I tried to determine the pressure at which SiO2 (P3_121) reaches a minimum direct gap of 9.16 eV, allowing a deviation of 0.02 eV. All runs were done with PBE0@PBE in GPAW. The atomic positions and cell shapes come from a relaxation that I had done before with PBEsol. My calculations are limited to the settings 0, 3, 6 and 9 GPa.

My first run, at 0 GPa, gave 8.74 eV. I began with the extreme setting, but the value it gave was too low. All remaining settings lay on one side of it. With 3 GPa I obtained 8.93 eV. A straight line through the last two runs reaches the target at about 6.6 GPa. The nearest setting I could use was 6 GPa, and it gave 9.06 eV. Using the last two runs for a linear estimate, I expected the target at roughly 8.3 GPa. At 9 GPa, the closest setting I had, the result was 9.17 eV. Because this result is within the tolerance of the target, I did not need any further runs.

For reference, the table gives each of these runs in the sequence I ran them.

| pressure (GPa) | minimum direct gap (eV) |
|---|---|
| 0 | 8.74 |
| 3 | 8.93 |
| 6 | 9.06 |
| 9 | 9.17 |